Which of 12 crystals that contain magnesium has an effective hole mass of 0.60 mₑ, to within 0.01 mₑ? To answer this, candidates are calculated one after another with GLLB-SC, using GPAW. Before the present calculations, r2SCAN had been used to relax the crystal structures. The band gap of each candidate is known from earlier calculations and is listed below.

| candidate | band gap (eV) |
|---|---|
| Mg3CdTeS3 (P3m1) | 2.2 |
| Mg2Cd4Se3S3 (P3m1) | 2.2 |
| Mg8TeSe3S4 (P3m1) | 3.1 |
| Ba3MgNb2O9 (P-3m1) | 5.2 |
| Mg3Cd3Te5Se (P3m1) | 1.5 |
| MgZnCdHgTe4 (Aem2) | 1.4 |
| Mg3Zn3Cd2S8 (Cmm2) | 3.9 |
| CaMgTe4 (P2_1/c) | 2.4 |
| Mg2ZnHgTe3S (Pmm2) | 1.4 |
| MgZnCd2Te4 (Cm) | 2.0 |
| MgPbTeSe (R3m) | 1.4 |
| MgSe (rock salt) | 3.9 |

Earlier results for crystals that contain magnesium show that those with a larger band gap mostly have a larger effective hole mass, and this guides the choice of candidates.

The search started from MgPbTeSe, for which the calculated effective hole mass is 0.32 mₑ.

The last result is too low, so a crystal with a larger band gap was taken next: CaMgTe4, with a band gap of 2.4 eV. It gave 0.60 mₑ.

This crystal is therefore the one sought, and the search is concluded after two runs.